Using PET-OMat-S in UPET 0.3.1, the elastic constant C11 was computed candidate by candidate to find, among 11 crystals of the CsCl type that contain cobalt, one at 235.86 GPa within 5.00 GPa.

For each candidate, the formation energy had been obtained in earlier calculations. These values are shown below.

| candidate | formation energy (eV/atom) |
|---|---|
| CoPt | 0.0718 |
| CoCu | 0.2619 |
| GaCo | -0.2691 |
| FeCo | -0.0589 |
| CoGe | -0.0254 |
| InCo | 0.1318 |
| CoSn | 0.1374 |
| AlCo | -0.6080 |
| MnCo | -0.0617 |
| HfCo | -0.3997 |
| ZnCo | 0.0355 |

Previous results on crystals of the CsCl type that contain cobalt showed the formation energy and the elastic constant C11 mostly moving in opposite directions, those with a higher formation energy having a lower elastic constant C11. This guided the search.

The calculation for MnCo, the first candidate, yielded 264.12 GPa. This result was too high, so a crystal with a higher formation energy was taken next: CoPt, with 0.0718 eV/atom, gave 90.32 GPa. The last two results, joined by a straight line, pointed to a formation energy of about -0.0400 eV/atom. Among those left, CoGe was closest at -0.0254 eV/atom, and it gave 175.65 GPa. A linear estimate based on the last two results gave a formation energy of about -0.0940 eV/atom. The candidate FeCo, with -0.0589 eV/atom, was closest and resulted in 232.43 GPa. The search among crystals ended here, as this candidate matched the target within the tolerance.